**Al2CuIr (P6_3mc): density controlled by strain along [1-100] under uniaxial stress**

At what strain along [1-100] under uniaxial stress does Al2CuIr (P6_3mc) have a density of 8.730 g/cm³, within 0.004 g/cm³? Calculations with SevenNet-0 in SevenNet answer this. Of all possible settings, only -2.4, -1.2, 0, +1.2 and +2.4 % are covered by calculations.

Starting at 0 % yields 8.769 g/cm³. Given that stretching a crystal usually lowers its density, and that the present result is too high, the search continues with +1.2 %. The value there is 8.746 g/cm³.

The last two runs, joined by a straight line, point to roughly +2.0 %. +2.4 % is the closest setting available and yields 8.728 g/cm³. The search is complete after three runs, since the result lies within the tolerance.